Here we search among crystals. There are 9 films with (110) faces to choose from. We want an ionisation energy of 5.12 eV (within 0.04 eV). Each calculation uses GPAW 26.7.0 with SCAN and covers one candidate. The crystal structures were relaxed beforehand, with r2SCAN.

Each candidate's band gap is known from earlier calculations. The table lists them.

| candidate | crystal structure | film | band gap (eV) |
|---|---|---|---|
| BeS(110) | zinc blende | 20.7 Å | 3.3 |
| Al2SbAs(110) | – | 9 Å, As at the surface | 1.1 |
| AlSb(110) | – | 9 Å, Sb at the surface | 1.0 |
| AlAs(110) | zinc blende | 6.0 Å | 0.6 |
| GaSb(110) | zinc blende | 11.0 Å | 0.5 |
| Li2S(110) | antifluorite | 22.1 Å | 4.0 |
| GeSnSe2(110) | Cmc2_1 | 12.5 Å | 1.2 |
| SnPbTe2(110) | P4/mmm | 9.6 Å | 0.4 |
| Al2SbP(110) | – | 9 Å, P at the surface | 1.0 |

Among films with (110) faces, a larger band gap mostly goes with a higher ionisation energy. This guides our choice. First up: GaSb(110). We get an ionisation energy of 4.64 eV. Since the value is too low, a crystal with a larger band gap is chosen next. This is Al2SbAs(110), with 1.1 eV, and it gives 5.21 eV. Too high, so the next pick has a smaller band gap. That is AlSb(110), at 1.0 eV, and it comes out at 5.11 eV. This crystal is the one we were looking for.